The question here is which biaxial strain in the (0001) plane brings the birefringence of GeC5 (P3m1) to -0.0480, within 0.0050. We answer it with PBEsol calculations in VASP 6.6.1. Only -1.2, 0, +1.2 and +2.4 % are available as settings for the runs.

To begin with, a run at +1.2 % gives -0.0088. It is too high so far, but one run alone cannot tell us which way to move. A second run at −1.2 % gives 0.0577. A straight line through the last two runs reaches the target at about +2.6 %. The nearest available setting is +2.4 %, which gives -0.0448. That does it. At +2.4 %, the result of -0.0448 meets the target of -0.0480, after three runs.